# Which of the crystals of four elements has the wanted Young's modulus

Question: which of 8 crystals of four elements has a Young's modulus of 227.5 GPa, within 8.0 GPa? Method: MACE-MPA-0 in MACE, one candidate per run. Earlier calculations provide these values of the volume per atom:

```
candidate            volume per atom (Å³)
NiPd2RuGe2 (P-4m2)                 14.765
Ta2WMoC4 (Pmm2)                    10.830
TiMo2SnS8 (C2/m)                   20.628
Hf2Ti2CN (P2)                      14.448
CsLuCdS3 (Cmcm)                    29.101
Y2Tl2S3O (Pm)                      25.112
LaInRh2Sb (I4mm)                   22.607
Cu2AuPdSn2 (P4/nmm)                18.045
```

Within crystals of four elements, the Young's modulus is mostly lower where the volume per atom is larger. Earlier results show this trend. It guides which candidate comes next.

The search starts with TiMo2SnS8. The result is 60.4 GPa. The value falls short. Moving to a smaller volume per atom, the next candidate is Ta2WMoC4 (10.830 Å³). It gives 389.9 GPa. Linear estimate from the last two results: volume per atom of about 15.659 Å³. Nearest remaining candidate: NiPd2RuGe2, at 14.765 Å³. Result: 91.2 GPa. The last two points, joined by a straight line, reach the target near a volume per atom of 12.969 Å³. Hf2Ti2CN is the nearest candidate left (14.448 Å³). It gives 230.5 GPa. This crystal is the one sought. The search ends.